**Volume per atom of ZrHf2NbO8 (Pmm2) as a function of strain along [100] under uniaxial stress**

The target is a volume per atom of 11.448 Å³ for ZrHf2NbO8 (Pmm2), with a tolerance of 0.005 Å³. The setting varied is strain along [100] under uniaxial stress, and each point is calculated with SevenNet-l3i5 in SevenNet. Runs are restricted to -1.5, -0.75, 0, +0.75 and +1.5 %, with no intermediate settings possible.

A first calculation at -0.75 % returns 11.396 Å³.

Because stretching a crystal usually gives it more volume, a value that is too low points to 0 % as the next setting. That run gives 11.421 Å³.

A linear estimate from the last two points gives about +0.81 %. The closest setting available, +0.75 %, gives 11.448 Å³.

This is within the tolerance, so the search ends after three runs.